The biaxial strain in the (0001) plane at which the minimum direct gap of CdPbSeS (R3m) reaches 0.764 eV, within 0.007 eV, is determined from PBEsol calculations performed with GPAW 26.7.0. Calculations were restricted to -0.8, 0, +0.8 and +1.6 %.

The first run, at 0 %, gives 0.811 eV.

This exceeds the target, and with only one run available the direction of change is unknown. A run at +1.6 % gives 0.719 eV.

From a straight line through the two most recent results, the target is expected at about +0.82 %. At +0.8 %, the nearest available setting, 0.763 eV is obtained.

The tolerance is therefore satisfied, and the search was completed after three runs.